# Target minimum direct gap for MgGa2O4 (Imma): search over strain along [010] under uniaxial stress

For MgGa2O4 (Imma), the strain along [010] under uniaxial stress giving a minimum direct gap of 2.671 eV within 0.005 eV is located by calculations with PBEsol in SIESTA 5.4.2. Structural relaxation preceded these calculations and was carried out with r2SCAN. Calculations are available only at the following settings: -2.4, -1.6, -0.8 and 0 %.

Starting at 0 %, the calculation returns 2.634 eV. The first run used the extreme setting at one end of the available range, and its value was already too low. Only settings on one side of it could therefore raise the value, and the next run used −1.6 %, which gave 2.704 eV. From a straight line through the two latest runs, the target lies at about −0.85 %. The nearest setting available is −0.8 %. It gives 2.670 eV. The result agrees with the target of 2.671 eV within the tolerance, so no further runs were made.

The table below lists all runs described above, in the order in which they were made.

```
strain (%)  minimum direct gap (eV)
0                             2.634
−1.6                          2.704
−0.8                          2.670
```